### A search among crystals of space group C2/m for a given maximum lasting d-shell moment

We look among 11 crystals of space group C2/m for one with a maximum lasting d-shell moment of 1.64 μB, within 0.10 μB. The maximum lasting d-shell moment is calculated for one candidate at a time, with PBEsol+DMFT in w2dynamics. All geometries had been optimized with PBEsol before this work. The calculations assume a paramagnet at 600 K. For each candidate, the maximum instantaneous d-shell moment is known from earlier calculations. The values are as follows.

| candidate | max. instantaneous moment of a d shell (μB) |
|---|---|
| CoNi5 | 1.8 |
| Fe2N2O7 | 4.8 |
| CoNi4 | 1.7 |
| CoCu5 | 1.6 |
| Cr2NiS4 | 3.0 |
| Mg2VO3 | 3.0 |
| Hf2Nb4C3 | 1.7 |
| Nb2S5 | 1.6 |
| MgVS2 | 3.0 |
| Fe3Ni | 2.3 |
| VAu4 | 3.0 |

The choice follows a trend from earlier results for crystals of space group C2/m: where the maximum instantaneous d-shell moment is larger, the maximum lasting d-shell moment is mostly larger.

A first calculation, for CoCu5, gives 1.05 μB. Since the value is too low, we try Fe3Ni. Its maximum instantaneous d-shell moment of 2.3 μB is larger. The result is 1.61 μB. The result is close enough to 1.64 μB, so this is the crystal looked for.